Among 9 crystals that contain holmium, one is to be found whose density of states near the Fermi level equals 8.926 states/eV per atom within a tolerance of 0.300 states/eV per atom. The candidates are calculated one after another, with PBEsol in VASP 6.6.1. The mean nearest-neighbour distance of each candidate is known from earlier calculations and is listed in the table below.

| candidate | structure | mean nearest-neighbour distance (Å) |
|---|---|---|
| HoPtSb | half-Heusler | 2.8297 |
| HoSb | rock salt | 3.0641 |
| HoAuSn | half-Heusler | 2.8879 |
| HoScSb2 | R-3m | 2.9547 |
| HoNiSb | half-Heusler | 2.7150 |
| HoP | rock salt | 2.7728 |
| HoFe2Sn2 | I4/mmm | 2.6908 |
| HoBi | rock salt | 3.1288 |
| HoAs | rock salt | 2.8627 |

The selection is guided by earlier results for crystals that contain holmium, in which a larger mean nearest-neighbour distance mostly accompanies a higher density of states near the Fermi level.

The first candidate chosen is HoFe2Sn2. Its density of states near the Fermi level is calculated as 1.687 states/eV per atom. A value below the target calls for a crystal with a larger mean nearest-neighbour distance. The choice falls on HoScSb2 (2.9547 Å), which yields 4.549 states/eV per atom. This is too low, so a crystal with a larger mean nearest-neighbour distance is taken next: HoBi, whose mean nearest-neighbour distance is 3.1288 Å. It gives 8.919 states/eV per atom. The search is concluded here, as this crystal gives the required value.